Our goal here: a volume per atom of 12.337 Å³ for Ti3SiC2 (P6_3/mmc), within 0.020 Å³, by choosing the right biaxial strain in the (11-20) plane. All runs are done with PET-MAD-S 1.6 in UPET 0.3.1. Runs can only be done at the following settings: -0.75, 0, +0.75 and +1.5 %.

Starting at 0 %, we obtain 12.080 Å³. A value that is too low has to be corrected, and because stretching a crystal usually gives it more volume, the correction means going to +0.75 %. That run gives 12.205 Å³. Drawing a straight line through the last two results, the target lies near +1.54 %. The nearest available setting, +1.5 %, gives 12.332 Å³. This value is close enough to the target, and we stop after three runs.